Sought: the pressure at which TiMoCN (R3m) has a lattice parameter a of 3.006 Å, within 0.001 Å. Calculations with PBEsol in VASP 6.6.1. Only the settings 0, 3, 6 and 9 GPa are available for runs.

The first run, at 0 GPa, gives 3.015 Å. As pressure usually shortens the lattice parameters, a value that is too high points to 3 GPa. That run gives 3.006 Å. The search is complete after two runs, as this result lies within tolerance.